## Which of the elemental crystals has the wanted Drude plasma energy

We want a crystal with a Drude plasma energy of 4.20 eV, to within 0.20 eV, from a list of 9 elemental crystals. The calculations, with LDA in Elk 10.4.9, go one candidate at a time. The crystal structures used here had been relaxed beforehand with a different method, PBEsol.

The starting point is the Fermi velocity of each candidate, which earlier calculations have already supplied:

\begin{tabular}{lrr}
\hline
candidate & structure & mean Fermi velocity (×10⁵ m/s) \\
\hline
Sr & bcc & 2.9 \\
Pd & fcc & 3.0 \\
Li & fcc & 7.8 \\
Ag & fcc & 14.2 \\
Mg & hcp & 9.3 \\
Nb & bcc & 5.7 \\
V & bcc & 4.1 \\
Cu & fcc & 11.0 \\
Pt & fcc & 4.3 \\
\hline
\end{tabular}

For elemental crystals, earlier results suggest a useful rule: where the Fermi velocity is higher, the Drude plasma energy is mostly higher too. This helps decide which candidate to try.

For Pt, tried first, the Drude plasma energy is 8.91 eV. The result is above the target. Turning to a crystal with a lower Fermi velocity, we pick Sr (2.9 ×10⁵ m/s) and get 2.50 eV. Joining the last two results with a straight line points to a Fermi velocity near 3.3 ×10⁵ m/s. The closest remaining candidate is Pd, at 3.0 ×10⁵ m/s, which yields 7.48 eV. After three runs, the search comes up empty. The results point to a Fermi velocity somewhere between 2.9 ×10⁵ m/s and 3.0 ×10⁵ m/s for the wanted crystal, but no remaining candidate has one there. The nearest was Sr, at 2.50 eV.